The goal is a formation energy of -0.632 eV/atom, within 0.080 eV/atom, among 12 crystals that contain zinc. The candidates are calculated one by one with PBEsol in Quantum ESPRESSO 7.5. Earlier calculations already give the mean nearest-neighbour distance of each candidate, as listed in the table below.

| candidate | mean nearest-neighbour distance (Å) |
|---|---|
| Zn5CdTe3Se3 (P31m) | 2.51 |
| ScZn2GaIn2O8 (Pm) | 1.99 |
| HfTiZnPd (P4mm) | 2.73 |
| Zn4SiSnO8 (F-43m) | 1.88 |
| MgZnGeS4 (Imma) | 2.40 |
| Zn2AgH3O (P4/mmm) | 1.98 |
| ZnPdPb8 (C222) | 2.88 |
| ZnNiSb (half-Heusler) | 2.53 |
| ZnCdTe2 (P-4m2) | 2.68 |
| Zn3CdHgSe5 (Imm2) | 2.49 |
| ZnCd3TeSe2S (Amm2) | 2.55 |
| HfZnO3 (R3c) | 2.00 |

Among crystals that contain zinc, a larger mean nearest-neighbour distance has mostly gone together with a higher formation energy in earlier results. We use this to choose the next candidate.

The first candidate is Zn4SiSnO8, and its formation energy comes out as -1.714 eV/atom. Below target. The next choice is MgZnGeS4, with a larger mean nearest-neighbour distance of 2.40 Å. Its result is -0.650 eV/atom. Since the result agrees with the target value, -0.632 eV/atom, within the tolerance, this is the crystal we wanted.